Locating the target density of states near the Fermi level in a screen of crystals of space group I4_1md

Using PBEsol in VASP, we calculate the density of states near the Fermi level of 12 crystals of space group I4_1md one by one until one reaches 0.39 states/eV per atom within 0.02 states/eV per atom. The mean nearest-neighbour distance of each candidate is known from earlier calculations:

| candidate | mean nearest-neighbour distance (Å) |
|---|---|
| LiAlGe | 2.6221 |
| TiMoN | 2.0424 |
| BaInBi | 3.2220 |
| WMoC | 2.0657 |
| LaAlGe | 2.7254 |
| BaInSb | 3.1553 |
| TiSiN | 1.9478 |
| CaCuAs | 2.6109 |
| V2TeO2 | 2.0165 |
| V2SeO2 | 1.9774 |
| TiMoC | 2.0332 |
| V2SO2 | 1.9483 |

Earlier results show that for crystals of space group I4_1md the mean nearest-neighbour distance and the density of states near the Fermi level mostly move in opposite directions: a larger mean nearest-neighbour distance, a lower density of states near the Fermi level. The choice follows this rule.

The first calculation, for V2SO2, gives 0.76 states/eV per atom.

This is too high, so next is a crystal with a larger mean nearest-neighbour distance: LiAlGe, with 2.6221 Å. It gives 0.34 states/eV per atom.

Linear estimate from the last two results: mean nearest-neighbour distance about 2.5419 Å. Nearest remaining: CaCuAs, with 2.6109 Å, giving 0.30 states/eV per atom.

Contrary to the rule of thumb, CaCuAs moved the result away from the target. Mean nearest-neighbour distance alone does not decide it, and we go on. Since the value is too low, we pick WMoC, whose mean nearest-neighbour distance is smaller at 2.0657 Å. The result is 0.40 states/eV per atom.

This crystal is therefore the one looked for. Search complete after four runs.